Which of 10 crystals that contain zinc has a maximum zone-centre phonon frequency without LO shift of 203.34 cm⁻¹, to within 10.00 cm⁻¹? To answer this, the maximum zone-centre phonon frequency without LO shift is calculated for individual candidates in turn, using PET-MAD-S 1.6 in UPET.

The candidates and their mean nearest-neighbour distance, as obtained in earlier calculations, are listed in the table below.

| candidate | mean nearest-neighbour distance (Å) |
|---|---|
| ZnSiAsP (R3m) | 2.324 |
| Zn2Al3InSe8 (C2) | 2.425 |
| Zn4CdSe2S3 (R3m) | 2.385 |
| ZnBeS2 (P3m1) | 2.165 |
| ZnH8Br2N4 (C2/m) | 1.300 |
| Zn2CdHg3S6 (P3m1) | 2.443 |
| ZnS (P6_3mc) | 2.334 |
| ZnHgSe2 (P3m1) | 2.531 |
| Li2Zn5Pt5 (Cmm2) | 2.551 |
| Zn6TeSe3S2 (Pm) | 2.405 |

For crystals that contain zinc, earlier results indicate that the maximum zone-centre phonon frequency without LO shift is mostly lower where the mean nearest-neighbour distance is larger. This trend is used to select the next candidate. The initial candidate is Zn2CdHg3S6, which gives 328.21 cm⁻¹. With the result too high, a candidate with a larger mean nearest-neighbour distance is selected, namely ZnHgSe2 at 2.531 Å. It yields 206.14 cm⁻¹. The crystal sought has thus been found after two runs.